We want a crystal with a density of 6.290 g/cm³, give or take 0.200 g/cm³, from a set of 15 crystals that contain manganese. Each candidate gets its own PBEsol calculation in the unnamed code.

Already known for all candidates is the mean atomic mass, listed below.

| candidate | structure | mean atomic mass (u) |
|---|---|---|
| HfMn3Fe3SiGe5 | P2 | 69 |
| MnFeCoNi6Pd3 | Pm | 70 |
| TiMn2B6 | R-3m | 25 |
| Mn2TeSe | C222 | 79 |
| HfMnIrGe | F-43m | 125 |
| MnO | R-3m | 35 |
| NbMnAlCo | F-43m | 58 |
| Ba2VMnSb4 | I-4m2 | 108 |
| MnAl2B6 | R-3m | 19 |
| MnFe2Ni8Pt | Pmm2 | 69 |
| Ti3TaMn4 | Pmmm | 68 |
| MnFe2Co3Ni6 | Pmm2 | 58 |
| MnP | Pnma | 43 |
| MnFe4Pd5 | P2/m | 81 |
| MnCo5Ni4 | P3m1 | 58 |

Earlier results for crystals that contain manganese show that those with a higher mean atomic mass mostly have a higher density. We use this to choose the next candidate.

Candidate one is MnFe2Co3Ni6, which gives 9.049 g/cm³. The result is too high. We move to TiMn2B6, whose mean atomic mass is lower at 25 u, and get 5.334 g/cm³. The linear estimate is a mean atomic mass of about 33 u. MnO, whose mean atomic mass is 35 u, comes nearest and gives 5.676 g/cm³. That is too low, so next is a crystal with a higher mean atomic mass. This is MnP, at 43 u, and it gives 6.234 g/cm³. This is the one. No further candidates are needed.